**Search over biaxial strain in the (110) plane for a given mean nearest-neighbour distance of Ga4InAs5 (I-4m2)**

For Ga4InAs5 (I-4m2), the biaxial strain in the (110) plane is varied until the mean nearest-neighbour distance is within 0.001 Å of 2.449 Å. The runs use PBEsol in VASP 6.6.1. Only the following settings can be computed: -3, -2, -1 and 0 %.

A first run at 0 % yields 2.475 Å. So far the result is too high. It is known that stretching a crystal usually moves its atoms apart. This points to −2 % as the next setting, and it gives 2.458 Å.

The last two runs define a straight line that meets the target at about −3.1 %. Running at the nearest available setting, −3 %, gives 2.449 Å. With this result the target of 2.449 Å is met within the tolerance, after three runs in total.